Finding the biaxial strain in the (0001) plane that gives Se (P3_221) a chosen band gap

My aim was to find the biaxial strain in the (0001) plane for which the band gap of Se (P3_221) comes to 0.365 eV with an accuracy of 0.020 eV. I did this with PBE+D3(BJ) in VASP. Runs were possible only at -2, -1, 0, +1 and +2 %, so I had to choose from these values.

For a starting point I chose -2 %. This gave 0.256 eV.

Since I had started at one end of the range and the result was too low, I could only move in one direction. I chose -1 % next, and it gave 0.362 eV. Because this result is within the tolerance of the target, I did not need any further runs.